We have 14 crystals that contain caesium. We look for one with a volume per atom of 15.20 Å³, within 0.20 Å³. Each candidate is calculated separately with PBE+U, using VASP. We start from the mean atomic mass, which is known for all candidates:

| candidate | mean atomic mass (u) |
|---|---|
| CsNbV3O9 (Pmn2_1) | 37.3 |
| CsScMn2F10 (Pmma) | 34.1 |
| CsMnGeO4 (Pna2_1) | 46.4 |
| CsVHgF6 (Imma) | 55.4 |
| CsNaMnO2 (Cccm) | 48.6 |
| CsMn3MoO9 (P-6c2) | 38.4 |
| CsCrFeF6 (Imma) | 39.4 |
| Cs2Cr3CuF12 (R-3m) | 39.6 |
| CsRb3Co2O4 (P-1) | 57.1 |
| CsNaNiO2 (C2/m) | 49.3 |
| CsSc2VF10 (Pmmm) | 33.1 |
| CsBeNiF6 (Imma) | 35.0 |
| Cs2TiCo3F12 (C2/m) | 39.9 |
| CsCrW2O8 (Pccm) | 56.7 |

For crystals that contain caesium, earlier results link the two properties: a higher mean atomic mass mostly comes with a larger volume per atom. This tells us which candidate to try.

The first candidate is CsRb3Co2O4. Its volume per atom comes out as 24.45 Å³. The value exceeds the target. Next is CsSc2VF10, with a lower mean atomic mass, namely 33.1 u. The calculation gives 15.16 Å³. This crystal is the one we were looking for.